The question here is which biaxial strain in its plane gives TaSe2 (single layer) a film height of 3.32 Å, within 0.01 Å. It is answered by a series of PBEsol calculations in VASP. Calculations are available only at the settings -2, -1, 0, +1 and +2 %.

A first calculation at −2 % gives a value of 3.39 Å.
First run: extreme setting, value too high. Only the settings on one side remain, so −1 % comes next. Result: 3.36 Å.
The last two results, joined by a straight line, point to about +0.3 %. Since the nearest available setting is 0 %, the next run is made there. It gives 3.34 Å.
From the last two runs, a linear estimate puts the target at roughly +1.0 %. At +1 %, the nearest setting available, the result is 3.32 Å.
That result is within the tolerance, and the search is complete after four runs.